Which of 9 antimony-doped crystals has a maximum gap near the Fermi level of 1.9 eV, within 0.1 eV? We answer this by calculating the maximum gap near the Fermi level of one candidate after another with PBEsol in GPAW.

Earlier calculations provide the distance to the site's neighbours of each candidate, listed as follows.

| candidate | crystal structure | defect | mean distance to neighbours (Å) |
|---|---|---|---|
| SiC | P6_3mc | Sb-doped, cell of 32 atoms | 2.0602 |
| GaAs | zinc blende | Sb-doped, cell of 32 atoms | 2.5971 |
| SnO2 | – | Sb-doped, sheet, cell of 36 atoms | 2.0700 |
| BAs | zinc blende | Sb-doped, cell of 32 atoms | 2.2016 |
| SiGeSnN4 | Cm | Sb-doped, cell of 28 atoms | 2.0890 |
| Si5Ge | I-4m2 | Sb-doped, cell of 30 atoms | 2.5947 |
| ZnTe | zinc blende | Sb-doped, cell of 32 atoms | 2.5587 |
| GeSe2 | Fdd2 | Sb-doped, cell of 36 atoms | 2.7092 |
| CdAs2 | I4_122 | Sb-doped, cell of 24 atoms | 2.7282 |

Earlier results for antimony-doped crystals show that those with a larger distance to the site's neighbours mostly have a smaller maximum gap near the Fermi level. This guides the choice of candidates.

As the first candidate, Sb-doped SiGeSnN4 has a maximum gap near the Fermi level of 1.0 eV.

Being below the target, the result calls for a smaller distance to the site's neighbours. The next candidate, Sb-doped SiC at 2.0602 Å, gives 1.9 eV.

With a result matching 1.9 eV, this crystal is the one sought, identified after two runs.